Among 11 crystals of space group I4/mmm, which one has a Sommerfeld coefficient equal to 1.12 mJ/(K²·mol of atoms), to within 0.09 mJ/(K²·mol of atoms)? We answer this by calculating the Sommerfeld coefficient of candidates in turn, using PBEsol+DMFT in w2dynamics 1.1.5 on the bands of Quantum ESPRESSO 7.5. Before these calculations were made, each structure was relaxed using r2SCAN. The calculations assume a paramagnet at 600 K.

Earlier calculations have provided the quasiparticle mass enhancement for every candidate. These are collected in the following table.

```
candidate    mass enhancement
ZrTi2N3                 1.181
Al2NiPt5                1.590
Ta2Mo3                  1.064
CaNi2Ge2                1.219
Sc2Al4FeGe2             1.107
HfRu2Si2                1.062
Nb2Cu3                  1.145
V2In                    1.382
MoSi2                   1.053
VPb2O4                  2.112
BaRu2As2                1.121
```

In earlier results for crystals of space group I4/mmm, those with a larger quasiparticle mass enhancement have mostly had a larger Sommerfeld coefficient, so we choose candidates with this in mind. We begin with Al2NiPt5, and its Sommerfeld coefficient is found to be 3.01 mJ/(K²·mol of atoms). The result is above the target. The next candidate should have a smaller quasiparticle mass enhancement, and Nb2Cu3, at 1.145, gives 1.95 mJ/(K²·mol of atoms). To bring the value down, we move to MoSi2, whose quasiparticle mass enhancement of 1.053 is smaller. Its result is 0.19 mJ/(K²·mol of atoms). A linear estimate from the last two results points to a quasiparticle mass enhancement of roughly 1.102. Among those not yet tried, Sc2Al4FeGe2 lies nearest with 1.107, and we obtain 1.16 mJ/(K²·mol of atoms). This is the crystal we were looking for, so the search ends here.